A target band gap among crystals of three elements

Among 15 crystals of three elements, we look for one with a band gap of 2.390 eV, to within 0.200 eV. Candidates are calculated one after another with PBE0 in PySCF 2.15.1. The geometries come from an earlier relaxation with PBEsol. The candidates, with their known mean atomic mass:

```
candidate,structure,mean atomic mass (u)
Hg2SeS,P3m1,128
In4Sb3As,P-43m,112
GaAlSb2,P-4m2,85
AlBAs2,P-4m2,47
CdGeP2,I-42d,62
Ga3AsP2,P3m1,58
CdPbS2,P-4m2,96
GaAlP2,P-4m2,40
SrTiO3,P4mm,37
LiInO2,P6_3/mmc,38
Ge3SnTe4,Cmmm,106
InAlSb2,P-4m2,96
Ga2BiAs,P3m1,106
Hg4SeS3,P-43m,122
Pb2TeS,P3m1,144
```

The choice is guided by earlier results for crystals of three elements: in these, a higher mean atomic mass mostly comes with a smaller band gap.

The first candidate is Ga3AsP2. Its band gap comes out at 2.731 eV.

Too high. Next is a crystal with a higher mean atomic mass, namely GaAlSb2 (85 u), which gives 1.636 eV.

A straight line through the last two results puts the target at a mean atomic mass of about 66 u. Of the remaining candidates, CdGeP2 comes nearest (62 u). It gives 2.282 eV.

The tolerance is met, and the search ends with this crystal.